To locate the pressure giving a mean nearest-neighbour distance of 2.59 Å (within 0.01 Å) for LiGa2Pd (Heusler), a series of PET-OMat-S calculations was run in UPET 0.3.1. The grid of settings comprised 0, 5, 10 and 15 GPa only.

The initial setting was 0 GPa, giving 2.67 Å. The result was too high. It is known that pressure usually brings the atoms closer together. The search therefore moved to 5 GPa, and this run gave 2.63 Å. From the last two points, a linear estimate put the target at roughly 10.0 GPa. The closest setting, 10 GPa, was used next and gave 2.59 Å. This was within the tolerance, and the search ended.